The question here is which of 12 crystals of space group P4_2/mnm has a density of 2.774 g/cm³, within 0.600 g/cm³. We calculate the density one candidate at a time with PET-OMAD-S in UPET. To guide the choice we have the mean atomic mass for all candidates, as listed here.

| candidate | mean atomic mass (u) |
|---|---|
| InP | 73 |
| Ta | 181 |
| GaP | 50 |
| AlN | 20 |
| WO2 | 72 |
| HgS | 116 |
| Ir | 192 |
| CaC2 | 21 |
| MgO | 20 |
| CuO | 40 |
| Ga3Os | 100 |
| MgS | 28 |

Earlier results give a useful rule for crystals of space group P4_2/mnm: where the mean atomic mass is higher, the density is mostly higher as well. We let this guide the choice.

We begin with InP. The calculation gives 4.514 g/cm³. The result exceeds the target. The next choice, GaP, has a lower mean atomic mass of 50 u and gives 3.947 g/cm³. Too high. CuO, whose mean atomic mass is 40 u, is lower in mean atomic mass and gives 5.694 g/cm³. CuO doesn't follow the rule of thumb, since its result lies further from the target. So there is more to it than the mean atomic mass. Since the result is too high, we chose MgO, whose mean atomic mass is lower at 20 u, and obtained 2.685 g/cm³. That matches the target of 2.774 g/cm³, and we can stop after four runs.